## Tuning the mean nearest-neighbour distance of GaN (wurtzite) by shear strain between [1-100] and [11-20]

For GaN (wurtzite), we look for the shear strain between [1-100] and [11-20] that gives a mean nearest-neighbour distance of 1.9377 Å within 0.0006 Å, using PBEsol calculations in Quantum ESPRESSO. We restrict the calculations to the settings 0, +2.25, +4.5 and +6.75 %, since the setup admits no others.

We begin with a run at +6.75 %. It gives 1.9361 Å.

The first run uses the outermost setting and returns a value that is too low, so every remaining candidate lies on one side of it. The next run uses +4.5 % and gives 1.9389 Å. The target of 1.9377 Å lies between the results for the neighbouring settings +4.5 % and +6.75 %, but neither result falls within the tolerance. The closest is +4.5 % with 1.9389 Å. A straight line between the two results reaches the target at about +5.5 %.